The question is which of 11 crystals that contain phosphorus has a mean nearest-neighbour distance within 0.020 Å of 2.386 Å. Calculations with PBEsol in VASP are made for one candidate after another.

For all candidates, the mean atomic mass is known in advance. It is listed in the following table.

```
candidate    structure  mean atomic mass (u)
Ag2BiPS4          C2/m                  73.0
BaMgAg2P2O8      P-3m1                  40.5
Li4Co4As3P        Amm2                  43.3
ZnSnP2           P-4m2                  61.5
Mg3Sb2P4         P-43m                  48.9
CdPbAsP            P-4                 106.4
In4SbP2N           R3m                  82.1
LiZnPS4            I-4                  33.1
Ga3BSbP3          P3m1                  54.3
Al4As3P          Pm-3m                  45.5
AlGa4BP6            Cm                  41.9
```

Within crystals that contain phosphorus, earlier results show a trend. Those whose mean atomic mass is higher mostly have a mean nearest-neighbour distance that is larger. This trend guides which candidate is taken next. AlGa4BP6 is calculated first. The result is 2.225 Å. Being below the target, this calls for a candidate with a higher mean atomic mass. Ga3BSbP3, at 54.3 u, gives 2.298 Å. A straight line through the last two results puts the target at a mean atomic mass of about 69.2 u. Of the crystals left, Ag2BiPS4 comes nearest (73.0 u) and gives 2.597 Å. Line through the last two results: mean atomic mass ≈ 59.8 u. Nearest candidate left is ZnSnP2 at 61.5 u. It gives 2.399 Å. This value is within the tolerance. The search thus ends after four runs with this crystal.